## Setting the maximum zone-centre phonon frequency without LO shift of Lu3YNi4Sb4 (P-43m) by pressure

At what pressure does the maximum zone-centre phonon frequency without LO shift of Lu3YNi4Sb4 (P-43m) reach 255.5 cm⁻¹, within 2.0 cm⁻¹? Calculations with PBEsol in the unnamed code answer this. Only 0, 3, 6, 9 and 12 GPa are open to calculation.

At 0 GPa, the result is 219.3 cm⁻¹. The result is too low, and the first run sat at the edge of the range. So only one direction is left. Running 3 GPa gives 230.7 cm⁻¹. A linear estimate from the last two points gives about 9.5 GPa. We run the closest available setting, 9 GPa, and get 250.6 cm⁻¹. That is closer, yet still short of the target. So we continue to 12 GPa and get 259.7 cm⁻¹. No available setting works. The results for 9 GPa and 12 GPa straddle the target of 255.5 cm⁻¹, yet neither is within the tolerance. We report 12 GPa, which gives 259.7 cm⁻¹. A linear estimate places the target at about 10.6 GPa.